### Finding the biaxial strain in the (0001) plane that gives SiGe (R-3m) the density I want

Which biaxial strain in the (0001) plane brings the density of SiGe (R-3m) to 3.80 g/cm³, within 0.01 g/cm³, can be answered with PW91 calculations in VASP, and that is what was done here. Keep in mind that the available settings are limited to -0.75, 0, +0.75 and +1.5 %.

At +1.5 %, the first result is 3.69 g/cm³. The value so far is too low, and since stretching a crystal usually lowers its density, the next setting to try is +0.75 %, which gives 3.73 g/cm³. Following a linear estimate based on the last two runs, the target lies near -0.56 %. The nearest available choice, -0.75 %, gives 3.83 g/cm³. From a straight line through the last two runs, the target should be met at around -0.30 %. The closest setting is 0 %, and it gives 3.78 g/cm³. Both -0.75 % and 0 % were run, and the target of 3.80 g/cm³ sits between their results, but neither is close enough to count. Of the two, 0 % is closer at 3.78 g/cm³. Drawing a straight line between the two results gives an estimate of about -0.30 %.